### Which of the point defects in crystals that contain carbon has the wanted substitution energy

The task is to find, among 12 point defects in crystals that contain carbon, a crystal with a substitution energy of -3.487 eV, give or take 0.200 eV. We compute the candidates one by one with r2SCAN+D3(BJ)-ATM in the unnamed plane-wave code. The table lists the change in volume per atom of each candidate from earlier calculations.

| candidate | crystal structure | defect | change in volume (%) |
|---|---|---|---|
| Sc4C3 | I-43d | Ge-doped, cell of 28 atoms | 5.3 |
| SiC | P6_3mc | Ga-doped, cell of 32 atoms | 1.2 |
| Zr3CN | R3c | F-doped, cell of 30 atoms | 0.2 |
| Nb2CN | P-6m2 | B-doped, cell of 48 atoms | 0.5 |
| WSiC2 | P3m1 | Ga-doped, cell of 48 atoms | 0.8 |
| NbWSi2C4 | P3m1 | N-doped, cell of 32 atoms | -0.6 |
| LaCO | C2/m | P-doped, cell of 24 atoms | 2.5 |
| Ga2Mo2C | P6_3/mmc | Sn-doped, cell of 40 atoms | 1.2 |
| HfTaC2 | R-3m | F-doped, cell of 28 atoms | 1.2 |
| TaSiC2 | P3m1 | P-doped, cell of 48 atoms | 2.1 |
| Ti5C2N3 | C2/m | O-doped, cell of 30 atoms | -0.2 |
| Si2GeSnC2 | Imm2 | Ga-doped, cell of 30 atoms | 0.8 |

For point defects in crystals that contain carbon, those with a larger change in volume per atom mostly have a higher substitution energy. We use this to choose the next candidate.

The first candidate is P-doped LaCO. Its substitution energy comes out as 1.288 eV. This is too high, so we pick a crystal with a smaller change in volume per atom: O-doped Ti5C2N3, at -0.2 %. It gives -3.624 eV. This crystal fits, and the search is done after two runs.